## Finding the share of Cd replaced by Zn that gives CdTe (zinc blende) a chosen volume per atom

The question here is at which share of Cd replaced by Zn the volume per atom of CdTe (zinc blende) reaches 29.570 Å³, within 0.300 Å³. We answer it with PBEsol calculations in VASP 6.6.1. The settings we can run are 0, 25, 50, 75 and 100 %, and those are the only ones available to us.

The first run is at 50 %, and it gives 30.965 Å³. That is too high, and from one run we can't tell which way to go. So we try 100 % as well, which gives 27.930 Å³. A straight line through the two most recent points crosses the target at about 73 %. Running at the nearest setting, 75 %, gives 29.432 Å³. That falls within the tolerance, so we are done.